Which of 11 crystals with the wurtzite structure has a minimum optical phonon frequency of 95.83 cm⁻¹, within 3.00 cm⁻¹? Candidates are calculated one by one with LDA in VASP. For each candidate, earlier calculations have already given the volume per atom:

| candidate | volume per atom (Å³) |
|---|---|
| HgSe | 28.196 |
| GaAs | 22.067 |
| ZnTe | 27.099 |
| MgTe | 32.506 |
| CdS | 24.062 |
| ZnO | 11.430 |
| AlN | 10.272 |
| SiSn | 26.707 |
| AlSb | 28.778 |
| HgTe | 33.639 |
| InSb | 33.698 |

Among crystals with the wurtzite structure, those with a larger volume per atom mostly have a lower minimum optical phonon frequency, according to earlier results. The choice follows that. First up: HgTe. Result: 17.13 cm⁻¹. The last result is below the target, so the search moves to a smaller volume per atom. CdS, with 24.062 Å³, gives 41.78 cm⁻¹. Too low. A crystal with a smaller volume per atom comes next: ZnO, at 11.430 Å³. It gives 94.64 cm⁻¹. This is the crystal that was looked for.